The volume per atom of Sc2AlN3 (P-3m1) is to reach 10.296 Å³, within 0.009 Å³, by choice of the strain along [1-100] under uniaxial stress. Runs use PBEsol in VASP. The available settings are limited to 0, +1, +2 and +3 %.

The search starts at 0 %, with a result of 10.236 Å³. The value so far is too low. Since stretching a crystal usually gives it more volume, the next run uses +1 %, which gives 10.296 Å³. This is within the tolerance. The search is complete after two runs.